We have been working through 13 crystals that contain yttrium to find one with a mean nearest-neighbour distance of 2.22 Å, within 0.03 Å, by calculating the mean nearest-neighbour distance of each candidate in turn with r2SCAN in VASP.

For each candidate we already had the mean atomic mass, as shown in the following table.

<table>
<tr><th>candidate</th><th>structure</th><th>mean atomic mass (u)</th></tr>
<tr><td>YGaN2</td><td>R-3m</td><td>46.7</td></tr>
<tr><td>Y3Ga2In3N8</td><td>Cm</td><td>53.9</td></tr>
<tr><td>YTaO4</td><td>P2/c</td><td>55.6</td></tr>
<tr><td>Y3InN4</td><td>Pmmm</td><td>54.7</td></tr>
<tr><td>YNbCS</td><td>R3m</td><td>56.5</td></tr>
<tr><td>Y2GaInO6</td><td>P-6m2</td><td>45.8</td></tr>
<tr><td>LuYGe2O7</td><td>C2</td><td>47.4</td></tr>
<tr><td>YInPd</td><td>half-Heusler</td><td>103.4</td></tr>
<tr><td>Y2Sc5N7</td><td>R-3m</td><td>35.8</td></tr>
<tr><td>Y4P2Se3</td><td>P-6m2</td><td>72.7</td></tr>
<tr><td>YScAlN3</td><td>P3m1</td><td>33.8</td></tr>
<tr><td>YScInN3</td><td>Imm2</td><td>48.5</td></tr>
<tr><td>CsYCdN2</td><td>P-4m2</td><td>72.4</td></tr>
</table>

Since earlier work on crystals that contain yttrium found that a higher mean atomic mass usually accompanies a larger mean nearest-neighbour distance, the candidates were chosen with this in mind.

1. We began with Y2Sc5N7 and obtained a mean nearest-neighbour distance of 2.30 Å.
2. That was higher than wanted, so the search continued with YScAlN3, which has a lower mean atomic mass at 33.8 u. Its result was 2.22 Å.

With this result the sought crystal had been found, and no further candidates were examined.